Looking for the strain along [0001] under uniaxial stress that puts the band gap of SnS2 (P6_3mc) at 1.10 eV to within 0.01 eV, using LDA calculations in PySCF. All geometries had been relaxed with r2SCAN+D3(BJ) before this step. The available settings are limited to 0, +0.5, +1 and +1.5 %, and the answer must be sought among these.

Starting point 0 %, result 1.00 eV.

First run was at the edge of the available settings, and the value fell short. That leaves only settings on one side to try. Running +1 % next: 1.07 eV.

A straight line through the last two runs hits the target at about +1.43 %. The nearest available setting is +1.5 %, which gives 1.10 eV.

That is within the tolerance, so the search stops here after three runs.